This search goes through 10 crystals of space group R3m one at a time, calculating the Debye temperature with SevenNet-l3i5 in SevenNet, until one reaches 213 K within 20 K. For guidance, the known mean atomic mass of each candidate:

<table>
<tr><th>candidate</th><th>mean atomic mass (u)</th></tr>
<tr><td>Y2Sc2AlN5</td><td>36</td></tr>
<tr><td>Y2Sc2InN5</td><td>45</td></tr>
<tr><td>Ti3TaCo8</td><td>66</td></tr>
<tr><td>Y2Sc2GaN5</td><td>41</td></tr>
<tr><td>Zn3Ga2O6</td><td>39</td></tr>
<tr><td>TiNbSiC</td><td>45</td></tr>
<tr><td>Zn5Te4S</td><td>87</td></tr>
<tr><td>Fe2Co2Ni</td><td>58</td></tr>
<tr><td>CdSnSeS</td><td>86</td></tr>
<tr><td>AlIn3Bi2P2</td><td>106</td></tr>
</table>

As a guide: in earlier results for crystals of space group R3m, a higher mean atomic mass usually came with a lower Debye temperature.

The calculation for Y2Sc2InN5, the first candidate, gives 583 K. As the result is above the target, the next candidate should have a higher mean atomic mass. AlIn3Bi2P2, at 106 u, comes out at 154 K. Below target, hence a candidate with a lower mean atomic mass: Zn5Te4S, with 87 u, giving 214 K. That is the one. Three runs in all.